## Which of the films that contain cadmium has the wanted ionisation energy?

Using PBE in GPAW 26.7.0, we calculate the ionisation energy of 11 films that contain cadmium one at a time until one reaches 5.737 eV, within 0.040 eV. All structures here are relaxed beforehand with r2SCAN. The next table collects the band gap for each candidate, as found in earlier calculations.

```
candidate        crystal structure    film  band gap (eV)
ZnCdTe2(11-20)                P3m1   8.8 Å          1.840
MgCdSeS(11-20)                P3m1   8.3 Å          2.347
HgCdTe2(11-20)                 R3m   4.7 Å          1.786
Cd2PI(11-20)                  P3m1   6.5 Å          1.454
ZnCd2Te3(100)                 Imm2   4.5 Å          2.302
CdS(110)               zinc blende  12.4 Å          1.500
CsCdBr3(10-10)            P6_3/mmc  19.8 Å          3.029
KCdSb(100)                  P4/nmm  19.2 Å          0.297
MgCd2Te2Se(010)                 Cm   4.5 Å          2.283
ZnCdSe2(11-20)                P3m1   6.2 Å          1.975
Tl2CdGeTe4(100)              I-42m  12.5 Å          0.823
```

For films that contain cadmium, earlier results link a larger band gap to a higher ionisation energy in most cases. We let this steer the search.

For ZnCdTe2(11-20), our first candidate, the ionisation energy is 5.357 eV.

Too low. A larger band gap should help, so we try MgCd2Te2Se(010) (2.283 eV) and get 5.717 eV.

The result lies within the tolerance of the target, which makes this the crystal we seek.